Which of 11 crystals that contain tungsten has a formation energy of -0.64 eV/atom within 0.02 eV/atom? Candidates calculated in turn with rVV10 using the unnamed code. Earlier calculations give the following mean nearest-neighbour distance for the candidates.

| candidate | structure | mean nearest-neighbour distance (Å) |
|---|---|---|
| Ta2W2TeSe4S3 | P3m1 | 2.566 |
| WSnSe4 | P3m1 | 2.673 |
| VW3Te4Se4 | P3m1 | 2.632 |
| Re2WTe2Se2S2 | P3m1 | 2.580 |
| WSeS | R3m | 2.488 |
| W2Sn2TeSe3S4 | P3m1 | 2.614 |
| NbW2MoTe8 | P-6m2 | 2.786 |
| WSeS | P-6m2 | 2.508 |
| W4Te5Se3 | Cm | 2.655 |
| WTeSe | P6_3mc | 2.646 |
| Nb2WTe2Se2S2 | P3m1 | 2.633 |

Guide for the search: in earlier results for crystals that contain tungsten, formation energy mostly rises with mean nearest-neighbour distance, a larger mean nearest-neighbour distance going with a higher formation energy.

1. The first candidate, WSeS (R3m), gives -0.67 eV/atom.
2. To bring the result up, WSeS (P-6m2) is calculated next, with a larger mean nearest-neighbour distance of 2.508 Å. It gives -0.67 eV/atom.
3. Below target, so larger mean nearest-neighbour distance next: Ta2W2TeSe4S3, mean nearest-neighbour distance 2.566 Å, gives -0.65 eV/atom.

This crystal fits. No further candidates checked.